**Locating a target band gap for GeSnSe2S2 (single layer) by scanning the strain along a shortest lattice vector under uniaxial stress**

This work finds, by r2SCAN calculations with GPAW, the strain along a shortest lattice vector under uniaxial stress for which the band gap of GeSnSe2S2 (single layer) equals 0.54 eV to within 0.02 eV. We considered exclusively the values -2.4, -1.2, 0, +1.2 and +2.4 %.

Initially, at +1.2 %, the value is 0.71 eV. This is too high, and one run does not indicate the direction, so a second run at -1.2 % follows. It gives 0.55 eV. This value is within the tolerance, and the search stops here after two runs.